The strain along [001] under uniaxial stress at which the density of Co2Ni (Cm) comes to 8.95 g/cm³, within 0.01 g/cm³, is sought. Calculations were performed with PET-OMat-S in UPET. No settings other than 0, +1, +2 and +3 % were considered in the calculations.

The first run, at +2 %, gives 8.99 g/cm³.

The next run used +3 %, which gave 8.95 g/cm³. This setting was chosen on the side indicated by physics, since stretching a crystal usually lowers its density and the preceding value was too high. The deviation from the target is within the tolerance. The search was therefore closed.